# Finding the pressure that gives KYSn2O6 (Amm2) a target minimum direct gap

This page tracks a search for the pressure that brings the minimum direct gap of KYSn2O6 (Amm2) to 2.51 eV within 0.03 eV, with each run done in GPAW 26.7.0 at the PBEsol level. Only the settings 0, 2.5, 5 and 7.5 GPa are available for runs, so the search is limited to these.

A first run at 0 GPa comes out at 2.32 eV.
The first run used the setting at the very end of the range, and its result came out too low. That leaves only the settings on one side of it, so the next run used 5 GPa, which gave 2.70 eV.
From a straight line through the previous two points, the target should lie at roughly 2.5 GPa. Running at the nearest setting, 2.5 GPa, gives 2.52 eV.
This meets the tolerance, and the search is finished.